The goal is an elastic constant C33 of 43.92 GPa, with a tolerance of 10.00 GPa, among 13 crystals of space group I4_1/a. We work through them one by one with PET-MAD-S 1.6 calculations in UPET 0.3.1.

From earlier calculations, we already know the mean nearest-neighbour distance of each candidate:

```
candidate	mean nearest-neighbour distance (Å)
MgMoO4	1.846
HfGeO4	1.831
Cu2PdO4	1.875
Li4AsH	1.995
Li4NF	1.926
Li4PH	2.006
BaWS4	2.366
CaWSe4	2.448
Cu2PtO4	1.877
GeSnO4	1.827
TiV2H4	1.805
ZrGeO4	1.833
CaWS4	2.325
```

The choice is guided by earlier results for crystals of space group I4_1/a, in which a larger mean nearest-neighbour distance mostly came with a lower elastic constant C33.

First we calculate ZrGeO4. The result is 317.73 GPa. The value is above the target, so we move to CaWSe4, with its larger mean nearest-neighbour distance of 2.448 Å. It gives 46.52 GPa. With 46.52 GPa, CaWSe4 is within the tolerance, and we can stop after two runs.